Setting pressure so that HgI (I4/mmm) has the wanted lattice parameter a

Which pressure gives HgI (I4/mmm) a lattice parameter a of 4.7975 Å, within 0.0100 Å? Each run is a rev-vdW-DF2 calculation in VASP 6.6.1. Only the settings 0, 0.5, 1 and 2 GPa are open for runs.

Run 1 at 1 GPa yields 4.7726 Å.

So far the result is too low. Because pressure usually shortens the lattice parameters, the search moves to 0 GPa. The result there is 4.8949 Å.

Runs at 0 GPa and 1 GPa enclose the target. The run at 0.5 GPa in between gives 4.8281 Å.

No setting meets the tolerance. The target of 4.7975 Å lies between the results for 0.5 GPa and 1 GPa, two neighbouring settings, but neither is close enough. The closer one is 1 GPa, at 4.7726 Å. A straight line between the two results reaches 4.7975 Å at about 0.78 GPa.

The table gives every run in the order it was carried out.

```
pressure (GPa)   a (Å)
1               4.7726
0               4.8949
0.5             4.8281
```